Which biaxial strain in the (001) plane gives Al3GaIn2N6 (Cm) a strain normal to the plane of -1.23 %? The tolerance is 0.10 %. Runs with PET-MAD-S 1.6 in UPET settle this. The permitted settings are -1.5, -0.75, +0.75 and +1.5 %. Runs at other settings are not possible.

A first calculation at -0.75 % yields 0.58 %. It is known that a crystal that is stretched in a plane usually gets thinner across it. The value reached so far is too high. The next run therefore uses +1.5 %. Its result is -1.20 %. This lies within the tolerance, and the search ends.